Among 14 crystals that contain zinc, one with a band gap of 2.111 eV, within 0.100 eV, is sought. Calculations use PBE in CP2K 2026.2, one candidate per run. Crystal structures were relaxed beforehand with PBEsol.

The table gives the known mean atomic mass of every candidate.

```
candidate           mean atomic mass (u)
MgZn4In3Pt4 (Pmm2)                   118
ZnPb2N2 (I4/mmm)                     102
Sc2Zn2CdPd (Amm2)                     73
Zn2SeS (R3m)                          60
Zn5SeS4 (R3m)                         53
Mn3ZnF8 (P-42m)                       32
ZnCoAsBr (R3m)                        70
Mg5Zn2O7 (R-3m)                       26
ZnGa4Ni (C2/m)                        67
MnZnSe2 (P3m1)                        70
ZnF2 (P4_2/mnm)                       34
VZn2Au (P4/mmm)                       95
MgZnSn2O6 (R3)                        42
CaZn3O4 (Cm)                          38
```

Among crystals that contain zinc, a higher mean atomic mass has mostly gone with a smaller band gap in earlier results. The search uses this to choose candidates. First run: ZnCoAsBr, giving 0.000 eV. To raise the value, Mg5Zn2O7 (mean atomic mass 26 u, so lower) is tried: 3.021 eV. A straight-line estimate gives a mean atomic mass of about 39 u. Of the remaining candidates, CaZn3O4 at 38 u is nearest. Result: 1.398 eV. The value is too low. Mn3ZnF8, whose mean atomic mass is lower at 32 u, gives 2.150 eV. With this result inside the tolerance, this crystal is the answer. The search ends.